Task: find the pressure at which the minimum direct gap of CaO (rock salt) reaches 3.829 eV, within 0.007 eV. Calculations with PBEsol in FLEUR MaX-R8.1 answer this. At 0, 4, 8, 12 and 16 GPa a run is possible, and at no other setting.

The first run, at 0 GPa, gives 3.912 eV. Already at an end of the range, the first run gave a value that is too high. That leaves settings on one side only. Next is 4 GPa, which gives 3.882 eV.

A straight line through the last two runs reaches the target near 11.1 GPa. The nearest available setting is 12 GPa, which gives 3.815 eV. With the target bracketed by 4 GPa and 12 GPa, 8 GPa is tried next. Result: 3.850 eV. With 8 GPa and 12 GPa adjacent and the target of 3.829 eV between their results, the search can go no further. Each misses the tolerance. The closer one is 12 GPa, giving 3.815 eV. A line through both results meets the target at about 10.4 GPa.